Search over share of Sb replaced by Bi for the target volume per atom of Sb (bcc)

For Sb (bcc), we vary the share of Sb replaced by Bi and calculate the volume per atom with PBEsol in VASP until it meets 30.11 Å³, within 0.20 Å³. Only the settings 0, 25, 50, 75 and 100 % are available for runs.

We start at 25 % and obtain 27.11 Å³. This is too low, and one run does not show which way to move, so the second run goes to 75 %. It gives 29.06 Å³. The direction is right, the step too small. A run further on, at 100 %, yields 30.01 Å³. With the result inside the tolerance around the target of 30.11 Å³, the search finishes after three runs.

The runs described above appear below in the order in which they were carried out.

| share replaced (%) | volume per atom (Å³) |
|---|---|
| 25 | 27.11 |
| 75 | 29.06 |
| 100 | 30.01 |